# Screening crystals that contain iron for a set value of net spin moment per atom

Among 10 crystals that contain iron, one is sought whose net spin moment per atom equals 0.293 μB to within 0.040 μB. Candidates are calculated one by one with r2SCAN+rVV10 in VASP. The geometries come from an earlier relaxation with rev-vdW-DF2. The density of states near the Fermi level of each candidate is known from earlier calculations and is listed below.

```
candidate  structure  DOS within 0.2 eV of the Fermi level (states/eV per atom)
FeSe       rock salt                                                      1.488
FeCuI4            Cm                                                      0.703
FeNiTeSe        Pmm2                                                      0.961
Fe2TeSe         P4mm                                                      0.634
FeCl2      CdI2 type                                                      0.696
FeBr2          P-3m1                                                      0.813
La2AlFeO6       Pmmm                                                      0.110
LiFeH4          Cmmm                                                      0.104
FeCuTeSe        Pmm2                                                      0.488
FeI2       CdI2 type                                                      0.888
```

Previous results for crystals that contain iron relate the two properties. Those with a higher density of states near the Fermi level mostly have a larger net spin moment per atom, and this directs the choice. For the first candidate, FeCuTeSe, the calculated net spin moment per atom is 0.936 μB. A value above the target calls for a lower density of states near the Fermi level. The choice is LiFeH4, whose density of states near the Fermi level is 0.104 states/eV per atom, and its result is 0.312 μB. The calculation for LiFeH4 gives 0.312 μB, which meets the target.